We want to find the biaxial strain in its plane at which Sb4Te5Se (single layer) has an ionisation energy of 5.09 eV, give or take 0.01 eV. To get there, we run PBE in VASP 6.6.1. Keep in mind that the choices are 0, +0.5, +1 and +2 %. We can't do a run at any other setting.

Starting at 0 %, we get 4.97 eV. Here the first run already used the outermost setting and landed too low. With only one side left to try, we take +1 %, and the result is 5.03 eV.

A linear estimate based on the last two runs says about +2.00 %. The nearest setting we have is +2 %, giving 5.08 eV. So +2 % is the answer, with 5.08 eV. That took three runs.